We seek the thickness of a film with (11-20) faces at which the ionisation energy of AlGaInAs3 (P3m1) reaches 5.12 eV within 0.01 eV, using calculations with PBEsol in VASP 6.6.1. Computations were restricted to 4.1, 6.2, 8.2 and 10.3 Å.

The first run, at 8.2 Å, gives 5.10 eV.
The result is below the target. To find the direction, a second run is made at 6.2 Å, which gives 5.12 eV.
This lies within tolerance, so the search stops after two runs.